The band gap of RbAlO2 (Fd-3m) is to be brought to 3.192 eV, within 0.020 eV, by varying the biaxial strain in the (110) plane. Each run is a PBE calculation in VASP. Only the settings -1.5, 0, +1.5 and +3 % are available for runs.

First run: 0 %, giving 3.360 eV. The value is above the target, but one run cannot show the direction. At -1.5 % the result is 3.430 eV.

The last two runs give a linear estimate of about +3.6 %. At +3 %, the nearest available setting, the result is 3.026 eV. A straight line through the last two runs reaches the target at about +1.2 %. The nearest available setting is +1.5 %, which gives 3.203 eV. That is within the tolerance. The search stops here, after four runs.